### Biaxial strain in the (001) plane as a control on the volume per atom of SrCaWMoO8 (I-4)

The task is to find the biaxial strain in the (001) plane at which the volume per atom of SrCaWMoO8 (I-4) reaches 14.58 Å³, within 0.03 Å³, using PBE calculations in VASP. The available settings were limited to 0, +1, +2 and +3 %.

The search begins at +2 %, with a result of 14.73 Å³. It is known that stretching a crystal usually gives it more volume. With the current value too high, this points to 0 %, and the result there is 14.39 Å³.

According to a straight line through the two latest runs, the target should be met near +1.1 %. The nearest setting, +1 %, gives 14.56 Å³. That result lies close enough to 14.58 Å³, so no further run is needed.